Screening of crystals that contain lithium for a target Debye temperature

It was to be determined which of 9 crystals that contain lithium has a Debye temperature of 260 K within 9 K. Candidates were calculated one after the other using GPAW 26.7.0 at the r2SCAN level.

The mean nearest-neighbour distance of each candidate is known from earlier calculations and is listed below.

| candidate | structure | mean nearest-neighbour distance (Å) |
|---|---|---|
| NaLi3Br4 | Pm-3m | 2.82 |
| LiPb | P4/mmm | 3.07 |
| LiLaCdSb2 | Pmmm | 3.03 |
| Li2Pt | P6/mmm | 2.50 |
| LiHg | CsCl type | 2.87 |
| LiCo2Si | Heusler | 2.35 |
| LiGa2Ni | Heusler | 2.53 |
| LiGa | Fd-3m | 2.69 |
| Li6CdCl8 | Fm-3m | 2.60 |

In earlier results for crystals that contain lithium, candidates with a larger mean nearest-neighbour distance mostly showed a lower Debye temperature. The search is directed accordingly. The first candidate was LiPb, for which a Debye temperature of 155 K was obtained. The value falls short of the target. Accordingly, LiHg, whose mean nearest-neighbour distance is smaller at 2.87 Å, was calculated next and yielded 175 K. A result below the target was obtained, so NaLi3Br4 was selected, having a smaller mean nearest-neighbour distance of 2.82 Å. The calculation gave 265 K. The target of 260 K is thus met within the tolerance, and the search is concluded after three runs.